### Finding the share of Hf replaced by Zr that gives Hf3WO8 (P-4m2) the wanted mean nearest-neighbour distance

Using PET-OMat-S in UPET, I searched for the share of Hf replaced by Zr at which the mean nearest-neighbour distance of Hf3WO8 (P-4m2) equals 2.108 Å, within a tolerance of 0.001 Å. Please keep in mind that the runs are restricted to 0, 33.3, 66.7 and 100 %.

The starting point was 100 %, where the result was 2.116 Å.

With the extreme setting of the first run giving too high a result, every remaining candidate lay on a single side of it. Of these, 66.7 % was tried next, and the calculation returned 2.112 Å.

Drawing a straight line through the last two results, one arrives at about 33 %. The closest setting available is 33.3 %, and it gave 2.108 Å.

As this is within the tolerance, no further runs were needed. The search took three runs in total.